Selecting by mean nearest-neighbour distance among crystals of space group P2_1/m

The task is to identify, from 13 crystals of space group P2_1/m, a crystal whose mean nearest-neighbour distance equals 1.926 Å within 0.040 Å. I proceed candidate by candidate, calculating the mean nearest-neighbour distance with PBEsol in the unnamed plane-wave code.

The table below gives the mean atomic mass of every candidate, which was known before the search began.

\begin{tabular}{lr}
\hline
candidate & mean atomic mass (u) \\
\hline
Ge2SiN4 & 33 \\
AgMo & 102 \\
ZrHfSe4 & 98 \\
Sr2ZnBiP & 96 \\
ZrInAgTe3 & 116 \\
SrAgBiSe3 & 107 \\
Y2Si2O7 & 31 \\
Sc2AlN3 & 26 \\
PbTiO3 & 61 \\
Pd4SiGe3 & 84 \\
SbPO4 & 36 \\
ZnPbO2 & 76 \\
PbSeO3 & 67 \\
\hline
\end{tabular}

My choice is guided by earlier results for crystals of space group P2_1/m, in which those with a higher mean atomic mass mostly also show a larger mean nearest-neighbour distance.

1. I began with Sr2ZnBiP, for which the mean nearest-neighbour distance comes out as 2.621 Å.
2. Since the value exceeds the target, the next candidate should have a lower mean atomic mass. I chose SbPO4 (36 u) and obtained 1.652 Å.
3. On a linear estimate, the target corresponds to a mean atomic mass of about 53 u. Among the candidates not yet tried, PbTiO3 is closest with 61 u. Its result is 1.914 Å.

I stop here, since this crystal meets the target of 1.926 Å.